Selection by band gap among crystals of four elements

Target: a band gap of 2.304 eV within 0.090 eV, among 16 crystals of four elements. Each candidate is calculated in turn with RPBE in GPAW 26.7.0. Earlier calculations give the following values of volume per atom for the candidates:

```
candidate           volume per atom (Å³)
CdHgTeSe (R3m)                     34.77
Li2TaNbO6 (R3)                     11.22
AlInAsP (P3m1)                     25.52
Li4Zn4AsP3 (P-43m)                 16.92
AlGa2SbP2 (P3m1)                   24.48
Al3GaSb2As2 (Fmm2)                 27.46
MgSnTeSe (P3m1)                    35.84
AlGaCu2O4 (P-3m1)                  11.26
AuPd3SnBi (P3m1)                   19.48
AlGa2BP4 (Pm)                      18.99
Al5GaAs3P3 (Pmm2)                  22.75
HfTiPb2O6 (I4/m)                   13.69
SrLi2HfGe2 (P-62m)                 21.29
Mg3SiGe2N6 (P31m)                  12.23
TiSnPb2O6 (I4/m)                   13.50
LaAl2BiO6 (Fm-3m)                  11.31
```

In earlier results for crystals of four elements, the band gap is mostly smaller where the volume per atom is larger. Candidates are chosen accordingly. Starting with AlGa2BP4 gives 0.800 eV. To bring the value up, Li2TaNbO6 with a smaller volume per atom (11.22 Å³) is calculated next: 3.522 eV. A straight line through the last two results puts the target at a volume per atom of about 14.70 Å³. Of those left, HfTiPb2O6 comes nearest (13.69 Å³) and gives 2.244 eV. With the result inside the tolerance of the target, this crystal is the one sought. The search took three runs.